The aim of this numerical experiment is to find, among 9 single layers, one whose work function is 4.96 eV within 0.02 eV. The work function is calculated with PBEsol in GPAW 26.7.0, one candidate at a time. The following table lists the mean nearest-neighbour distance of each candidate, as known from earlier calculations.

```
candidate,mean nearest-neighbour distance (Å)
NbW3Te4Se4,2.59
TiWSe4,2.53
Zn2TeSe,2.59
MoSnSe4,2.55
TiClO,2.13
HfWSe4,2.57
SnTe5,2.93
ZrWSe4,2.58
VPtSe2S2,2.41
```

Since earlier results for single layers show a smaller work function mostly accompanying a larger mean nearest-neighbour distance, this relation serves as a guide in the search.

The first candidate is TiWSe4, for which the work function comes out as 5.52 eV.

Since the result lies above the target, we turn to a crystal with a larger mean nearest-neighbour distance, namely SnTe5 at 2.93 Å. It gives 4.95 eV.

With this value inside the tolerance, the crystal sought has been found, and the search ends after two runs.